The task is to find, among 12 crystals of space group P4/mmm, one with a mean nearest-neighbour distance of 2.7986 Å ± 0.0400 Å. The candidates are calculated one after another with PET-OMAD-S in UPET. The following table gives the known mean atomic mass of every candidate.

```
candidate	mean atomic mass (u)
Li3Ag2	47
Al2AsN	36
Sc2SN	34
Cs2ClF	80
MgCd4Ag5	101
Cs2ScCuBr6	85
SrCa	64
ZnPd	86
Sr2HfNbO6	54
ScZrN2	41
Ti2GaCu	57
CsCdIBr2	106
```

Among crystals of space group P4/mmm, earlier results show a common trend: the higher the mean atomic mass, the larger the mean nearest-neighbour distance, in most cases. This trend directs the search.

1. First, Sr2HfNbO6 is calculated, with a mean nearest-neighbour distance of 2.1872 Å.
2. The value is too low. Moving to a higher mean atomic mass, we calculate Cs2ScCuBr6, whose mean atomic mass is 85 u, and obtain 2.7997 Å.

Its result lies within the tolerance, so this is the crystal that was looked for.